Aim: find among 14 films that contain titanium one whose density of states near the Fermi level is 0.522 states/eV per atom, within 0.020 states/eV per atom. Candidates are run one by one with PBE in the unnamed plane-wave code. From earlier work, the mean nearest-neighbour distance of each candidate is as follows.

| candidate | crystal structure | film | mean nearest-neighbour distance (Å) |
|---|---|---|---|
| ZrTiSi4(110) | F222 | 8.6 Å | 2.54 |
| TiVSi2Ge2(110) | F222 | 4.2 Å | 2.53 |
| ZrTiSi3Ge(100) | C2 | 4.4 Å | 2.51 |
| HfTi2(100) | C2/m | 15.9 Å | 2.87 |
| Ti3Ni2PtGe6(110) | – | 10 Å, Pt at the surface | 2.48 |
| Hf3TiC2N2(110) | P4mm | 6.8 Å | 2.18 |
| ZrTi2C3(10-10) | P-3m1 | 11.0 Å | 2.11 |
| Ti2Al3Ru5(110) | – | 11 Å, Ti at the surface | 2.58 |
| HfTi3B2C2(100) | – | 9 Å, Hf at the surface | 2.02 |
| Ti3CoNi2Ge6(110) | – | 10 Å, Co at the surface | 2.44 |
| TiAl2CoPt2(010) | Amm2 | 7.8 Å | 2.48 |
| Hf2TiWC4(010) | C2/m | 4.8 Å | 2.14 |
| Ti2AlC(11-20) | P6_3/mmc | 7.7 Å | 2.22 |
| Ti3Ag2PdGe3(10-10) | – | 12 Å, Pd at the surface | 2.57 |

Among films that contain titanium, a larger mean nearest-neighbour distance has mostly gone with a higher density of states near the Fermi level in earlier results. The search uses this as a guide.

A first run on Ti3Ag2PdGe3(10-10) returns a density of states near the Fermi level of 0.770 states/eV per atom. That is too high, so a crystal with a smaller mean nearest-neighbour distance is next: Ti2AlC(11-20), whose mean nearest-neighbour distance is 2.22 Å. It gives 0.836 states/eV per atom. Ti2AlC(11-20) does not follow the rule of thumb: its result is further from the target. Mean nearest-neighbour distance alone is not enough to guide the choice, and we go on. Since that is too high, HfTi3B2C2(100) is run next for its smaller mean nearest-neighbour distance (2.02 Å). It gives 0.398 states/eV per atom. The last two results, joined by a straight line, point to a mean nearest-neighbour distance of about 2.08 Å. Running ZrTi2C3(10-10) (2.11 Å), the nearest remaining, gives 0.506 states/eV per atom. That matches the target of 0.522 states/eV per atom. Search closed after four runs.